Among 12 crystals of space group P4/mmm, which has a shear modulus of 23.35 GPa, within 5.00 GPa? To find out, we calculated the shear modulus of one candidate at a time with PET-OMat-S in UPET 0.3.1. From earlier calculations, the mean nearest-neighbour distance of each candidate is known. We list these values here.

| candidate | mean nearest-neighbour distance (Å) |
|---|---|
| ScAlN2 | 2.17 |
| SrYFe2O5 | 2.13 |
| LaVZn2 | 2.81 |
| Mn2PdIr | 2.66 |
| ZrCdSeO2 | 2.36 |
| CoPdRu2 | 2.59 |
| TiAl2Co4W | 2.54 |
| LaPbBi2 | 3.51 |
| AlInPt5 | 2.62 |
| ZrTi2VN4 | 2.07 |
| CsYSn2O6 | 2.22 |
| Mn2FeNi | 2.48 |

In earlier results for crystals of space group P4/mmm, the mean nearest-neighbour distance and the shear modulus mostly move in opposite directions, so that a larger mean nearest-neighbour distance goes with a lower shear modulus. We use this to pick candidates.

1. Starting with TiAl2Co4W, we obtain a shear modulus of 86.39 GPa.
2. This is too high, so the next candidate should have a larger mean nearest-neighbour distance. We chose LaVZn2, with a mean nearest-neighbour distance of 2.81 Å, which gives 21.24 GPa.

The search is complete: this is the crystal being looked for.